This section locates the pressure at which the calculated mean nearest-neighbour distance of HfTi2Pb3O9 (Cmmm) equals 2.0790 Å, within 0.0010 Å. All runs use r2SCAN in the unnamed plane-wave code. Calculations are available only at 0, 3, 6 and 12 GPa.

At 3 GPa, the initial calculation yields 2.0857 Å.

The value obtained so far is too high. It is known that pressure usually brings the atoms closer together, so the search moves to 12 GPa and obtains 2.0664 Å.

Linear estimation from the two latest runs gives about 6.1 GPa. The nearest available setting is 6 GPa, which returns 2.0794 Å.

With 2.0794 Å at 6 GPa, the target is reached. In total, three runs were needed.

For reference, each run is listed below in order of execution.

```
pressure (GPa)  mean nearest-neighbour distance (Å)
3                                            2.0857
12                                           2.0664
6                                            2.0794
```